**Screening band gaps of crystals of four elements**

This entry looks for a band gap of 2.91 eV, to within 0.10 eV, among 16 crystals of four elements, calculating one candidate at a time with PBEsol in VASP.

Earlier calculations already give the formation energy of every candidate, listed below.

| candidate | formation energy (eV/atom) |
|---|---|
| LaLuY2O6 (Pm) | -3.6251 |
| Sr2ZrPbO6 (Fm-3m) | -2.5477 |
| CaZrRu2O6 (R32) | -1.9777 |
| HfTiGe2O6 (P4/mmm) | -2.1540 |
| ZnHgTeS (Pmm2) | -0.3232 |
| K4Li4Te3S (I4mm) | -1.0990 |
| V2MnCoO7 (C2) | -1.9412 |
| Be7HgTe2S6 (P3m1) | -0.6741 |
| Na3LuY2S6 (C2/m) | -1.8768 |
| YAl2InN4 (I-4) | -1.0859 |
| LiYZnP2 (Pmmm) | -0.7658 |
| ZrTiSi2O8 (Pmm2) | -2.7404 |
| YTi2AuO6 (Pmn2_1) | -2.6715 |
| Ba2SrWO6 (R-3) | -2.8517 |
| LiIn3P2Te2 (P-4m2) | -0.3710 |
| Y6AlGaN8 (C2/m) | -1.5043 |

Earlier results for crystals of four elements show that those with a higher formation energy mostly have a smaller band gap. This guides the choice among the candidates.

1. Sr2ZrPbO6 is calculated first and gives 2.67 eV.
2. Below target, so the next pick is ZrTiSi2O8, whose formation energy, -2.7404 eV/atom, is lower. Result: 2.85 eV.

Found it. This crystal meets the tolerance after two runs.